**Finding the pressure that gives CoPd3Si2Ge2 (Pm) the wanted lattice parameter a**

We look for the pressure that gives CoPd3Si2Ge2 (Pm) a lattice parameter a of 5.678 Å, within 0.005 Å. Each run is an optB88-vdW calculation in CP2K 2026.2. Pick the setting from this list: 0, 3, 6 and 9 GPa. Other values cannot be run.

The search starts at 0 GPa, with a result of 5.744 Å. The value so far is too high. Since pressure usually shortens the lattice parameters, we move to 3 GPa. It gives 5.707 Å. A linear estimate from the last two runs gives about 5.4 GPa. The nearest setting available is 6 GPa. There we get 5.675 Å. The result is within the tolerance. The search is done.